The goal is to find the biaxial strain in the (10-10) plane at which the mean nearest-neighbour distance for AlGa5N6 (P3m1) comes to 1.918 Å, within 0.001 Å. I ran SevenNet-0 calculations in SevenNet at several settings. The calculations can only be done at -3.6, -2.4, -1.2 and 0 %. Any answer has to come from that set.

The first run, at 0 %, gives 1.948 Å. As the value is too high and stretching a crystal usually moves its atoms apart, the search shifts to -2.4 %. That run gave 1.928 Å. A straight-line fit to the last two runs points to about -3.6 %. The nearest setting is -3.6 %, with a result of 1.919 Å. This one is inside the tolerance, which ends the search.